The question is at which biaxial strain in the (100) plane the band gap of MgCd2Te2S (Imm2) comes to 1.95 eV, within 0.02 eV. It was answered by calculations with TASK using GPAW. Relaxation of the crystal structures had been carried out with PBE before these calculations. No settings other than 0, +1, +2 and +3 % can be used in the calculations.

Initially, a value of 2.09 eV was obtained at +1 %. As the value was too high and the direction of change was not yet known, a second run was made at +2 %. It gave 1.96 eV. The target of 1.95 eV was thus met within the tolerance, and no further runs were made.